Among 11 crystals of space group R3m, the workflow seeks one with a minimum direct gap within 0.1 eV of 0.7 eV, calculating the minimum direct gap with PBE in CP2K 2026.2 for one candidate at a time. The structures were relaxed beforehand with PBEsol. The mean atomic mass is available for all candidates beforehand:

| candidate | mean atomic mass (u) |
|---|---|
| ScAlIn2N4 | 44.7 |
| YAgSO | 61.2 |
| BaSr2TiCrO8 | 41.6 |
| Mg2Zn3SeS4 | 45.2 |
| Al2GaInP4 | 45.3 |
| Cd5Se2S3 | 81.6 |
| Al3In2SbAs4 | 73.2 |
| BaSrBrN | 79.7 |
| GaIn3P4 | 67.3 |
| Ga2In3P5 | 63.9 |
| Sc2In2BN5 | 40.0 |

For crystals of space group R3m, the minimum direct gap is mostly smaller where the mean atomic mass is higher, according to earlier results. The next candidate is chosen on this basis.

ScAlIn2N4 comes first and gives 1.7 eV.

This is too high, so the next candidate has a higher mean atomic mass: Al3In2SbAs4, with 73.2 u. It gives 0.4 eV.

The linear estimate from the last two results is a mean atomic mass of about 66.6 u. The closest candidate left is GaIn3P4, at 67.3 u, which gives 0.5 eV.

To raise the result, YAgSO is tried, with a lower mean atomic mass of 61.2 u. It gives 1.3 eV.

Linear estimate: mean atomic mass of about 65.8 u. Nearest remaining candidate: Ga2In3P5 (63.9 u), giving 0.7 eV.

The search stops here, since this crystal matches 0.7 eV.